Worked exercise: from a list of 11 crystals that contain aluminium, identify one with a formation energy of −0.600 eV/atom, give or take 0.040 eV/atom. The calculations use PBE in Quantum ESPRESSO 7.5 and are done one by one. From earlier calculations, the mean nearest-neighbour distance of each candidate is already known, as listed below.

| candidate | structure | mean nearest-neighbour distance (Å) |
|---|---|---|
| Al3Ni | Cu3Au type | 2.718 |
| Zr2Al3In3 | P-4m2 | 3.012 |
| AlGaCu2Se4 | I-4 | 2.437 |
| Al2InN3 | Immm | 2.062 |
| TiAl2Ni | Heusler | 2.642 |
| AlSbO4 | P3_121 | 1.792 |
| Al2B3PN4 | Imm2 | 1.761 |
| NbAl | WC type | 2.874 |
| AlNO4 | P3_221 | 1.449 |
| AlGa2In3Cu6O12 | P-31m | 1.921 |
| Al3CuIr | P3m1 | 2.492 |

We are guided by earlier results for crystals that contain aluminium: within this group, a larger mean nearest-neighbour distance mostly goes with a higher formation energy.

1. Starting with AlNO4, the calculation gives −0.940 eV/atom.
2. That is too low, so we turn to a crystal with a larger mean nearest-neighbour distance: AlSbO4, whose mean nearest-neighbour distance is 1.792 Å. It gives −1.845 eV/atom.
3. This result for AlSbO4 runs against the rule of thumb, showing that other things besides the mean nearest-neighbour distance matter. The search continues. Since the value is too low, we choose Zr2Al3In3, with a larger mean nearest-neighbour distance of 3.012 Å, and obtain −0.251 eV/atom.
4. A linear estimate from the last two results points to a mean nearest-neighbour distance of roughly 2.745 Å. Among those not yet tried, Al3Ni lies nearest with 2.718 Å, and we obtain −0.212 eV/atom.
5. The result for Al3Ni moved away from the target, against the rule of thumb, so the mean nearest-neighbour distance is not all that counts. The search goes on. To bring the value down, we move to Al3CuIr, whose mean nearest-neighbour distance of 2.492 Å is smaller. Its result is −0.585 eV/atom.

So this is the crystal we were seeking, and no further candidates need be examined.